# The surface energy of films with (110) faces that contain ruthenium and a search for a set value

Among 11 films with (110) faces that contain ruthenium, we look for one with a surface energy of 1.654 J/m², to within 0.040 J/m². Candidates are calculated one after another with PET-OMAD-S in UPET 0.3.1.

Before the search, the mean nearest-neighbour distance of each candidate is known from previous calculations, as listed below.

```
candidate     crystal structure    film  mean nearest-neighbour distance (Å)
TiAlRu2(110)             P4/mmm   6.4 Å                                 2.56
HfRu(110)             CsCl type   6.9 Å                                 2.72
Ta3Ru(110)               P4/mmm   4.5 Å                                 2.58
AlCuRu(110)        half-Heusler   7.9 Å                                 2.43
TiRu2Sn(110)            Heusler   6.6 Å                                 2.60
TiNbRu2(110)            Heusler   4.4 Å                                 2.54
RuGe(110)             CsCl type  10.6 Å                                 2.54
RuSi(110)             CsCl type   4.1 Å                                 2.45
AgIrRu2(110)               Pmmm   4.5 Å                                 2.53
Al2CuRu(110)               Cmme   6.5 Å                                 2.49
ScHfRu2(110)             P4/mmm   6.8 Å                                 2.70
```

Guide for the search: in earlier results for films with (110) faces that contain ruthenium, a larger mean nearest-neighbour distance mostly came with a higher surface energy.

Starting with TiAlRu2(110), the surface energy comes out as 2.580 J/m². The result is too high. With a smaller mean nearest-neighbour distance of 2.43 Å, AlCuRu(110) is next and gives 1.629 J/m². This is the crystal sought. It was found after two runs.